Which of 11 crystals that contain thallium has a band gap of 1.80 eV, within 0.06 eV? We calculate the band gap one candidate at a time with HSE06@PBE in GPAW 26.7.0. Structures were relaxed beforehand with PBEsol. For guidance, the mean atomic mass of each candidate is listed:

| candidate | mean atomic mass (u) |
|---|---|
| InTlBrCl (P4mm) | 108.6 |
| Li3TlH8N4 (I-4) | 18.1 |
| TlBiBr4 (Cmmm) | 122.2 |
| Cs2Tl2Br3Cl3 (Fmm2) | 102.1 |
| Tl2MoO6 (P-31m) | 66.7 |
| InTl2Cl3 (Cmmm) | 105.0 |
| Cs2TlBiCl6 (Fm-3m) | 89.2 |
| RbTlAu2O4 (Amm2) | 93.5 |
| NaTlGeF6 (F-43m) | 46.0 |
| Zr2GaTlO6 (Amm2) | 55.3 |
| TlBiI4 (Cmmm) | 153.5 |

For crystals that contain thallium, earlier results link a higher mean atomic mass mostly to a smaller band gap. This guides the selection. The calculation begins with Li3TlH8N4 and yields 2.70 eV. The result exceeds the target. Next is NaTlGeF6, with a higher mean atomic mass of 46.0 u, which yields 6.51 eV. The step to NaTlGeF6 went the wrong way, showing that the mean atomic mass is not all that counts. We continue. Since the value lies above the target, we turn to TlBiI4, whose mean atomic mass is higher at 153.5 u. It gives 1.41 eV. To raise the result, the next candidate has a lower mean atomic mass: TlBiBr4 at 122.2 u, yielding 1.84 eV. This crystal fulfils the requirement, and the search is complete after four runs.